# A screen of crystals that contain cadmium by volume per atom

Which of 9 crystals that contain cadmium reaches a volume per atom of 15.7 Å³, to within 0.6 Å³? Candidates are calculated in turn with SevenNet-l3i5 in SevenNet 0.13.0. Each candidate comes with a known mean atomic mass, listed here.

| candidate | structure | mean atomic mass (u) |
|---|---|---|
| Cd6Sb3As | R-3m | 111.47 |
| Zn3CdSe2S2 | P3m1 | 66.33 |
| VAlCd4O8 | P2/m | 46.83 |
| MgCd4O5 | Cm | 55.39 |
| AlGa2Cd3Bi3Te3 | Cm | 126.12 |
| Cd4PbTe5 | C2/m | 129.48 |
| BeCd5Se6 | P-3m1 | 87.07 |
| AlCdSbSe | R3m | 85.03 |
| MgZnCd4O6 | Cm | 52.94 |

Earlier results show a trend among crystals that contain cadmium: the mean atomic mass and the volume per atom mostly rise together, so a higher mean atomic mass points to a larger volume per atom. The candidates are chosen accordingly.

1. Cd4PbTe5 comes first and gives 30.0 Å³.
2. With the result above the target, the search moves to a lower mean atomic mass and takes Zn3CdSe2S2 (66.33 u), which gives 23.3 Å³.
3. This is too high, so a crystal with a lower mean atomic mass is next: MgZnCd4O6, with 52.94 u. It gives 15.3 Å³.

This is the crystal sought, and the search ends.